This section looks for the pressure at which the minimum direct gap of Li2S (antifluorite) is 4.44 eV, within 0.04 eV. All runs use PBEsol in GPAW 26.7.0. The accessible settings are limited to 0, 3, 6 and 12 GPa, and no intermediate values can be run.

The first run, at 6 GPa, gives 4.70 eV. A second run at 0 GPa is needed, as the value is too high and one point does not show the direction. It gives 4.11 eV. Next, a linear estimate through the last two runs gives about 3.4 GPa, so the run is made at 3 GPa, the nearest available. It gives 4.42 eV. That result lies within the tolerance, so the search stops here after three runs.